Aim: among 12 crystals of space group I4/mmm that contain nickel, find one with a Fermi velocity of 3.512 ×10⁵ m/s, within 0.080 ×10⁵ m/s. Candidates are calculated one by one with WC in FLEUR. The structures used here were relaxed in advance at the PBEsol level.

The mean atomic mass of each candidate is already known and is listed below.

```
candidate  mean atomic mass (u)
NiAg2                        91
NiCu2                        62
VNi3                         57
NiCu3                        62
NiRh2                        88
Fe2Ni                        57
Co3Ni                        59
Fe2CoNi                      57
NiRu2                        87
TaNi3                        89
FeNi2                        58
NbNi3                        67
```

Earlier results for crystals of space group I4/mmm that contain nickel show that those with a higher mean atomic mass mostly have a higher Fermi velocity. This guides the choice here, though the rule is drawn from crystals of space group I4/mmm that contain nickel only.

Starting with FeNi2, the result is 3.610 ×10⁵ m/s. Since the value is too high, Fe2Ni is chosen for its lower mean atomic mass of 57 u. Its result is 3.546 ×10⁵ m/s. This crystal is the one sought. The search is complete after two runs.